Among 9 crystals of four elements, we look for one with a density of 5.53 g/cm³ within 0.10 g/cm³. MACE-MPA-0 calculations in MACE 0.3.16 handle one candidate after the other.

We already know the mean atomic mass of every candidate, as the following table shows.

| candidate | structure | mean atomic mass (u) |
|---|---|---|
| LaGdGe2Sn2 | I-4m2 | 113.14 |
| RbLiNb2O6 | R3 | 37.42 |
| Sn6As3I2Cl | C2/m | 102.19 |
| ZrNb2Pb3O9 | P4mm | 69.51 |
| ZnAl2GeO6 | P-6m2 | 28.80 |
| BaYCu2O5 | P4/mmm | 48.15 |
| SrCaSn2O6 | Fm-3m | 46.11 |
| Al3CuP2Se2 | P-4m2 | 45.55 |
| YSc2AlN4 | C2/m | 32.73 |

In earlier results, crystals of four elements whose mean atomic mass is higher mostly show a density that is higher. The choice of candidates relies on this. The first candidate is BaYCu2O5, with a density of 6.25 g/cm³. Too high, so we choose YSc2AlN4, whose mean atomic mass is lower at 32.73 u. Its result is 4.67 g/cm³. From a straight line through the last two points, the target lies at a mean atomic mass near 41.12 u. The nearest remaining crystal, RbLiNb2O6 at 37.42 u, returns 3.66 g/cm³. The result for RbLiNb2O6 moves away from the target, against the rule of thumb, so the mean atomic mass is not all that counts. To raise the value, the next candidate is SrCaSn2O6, with a higher mean atomic mass of 46.11 u. It gives 5.60 g/cm³. This crystal meets the target, and the search ends.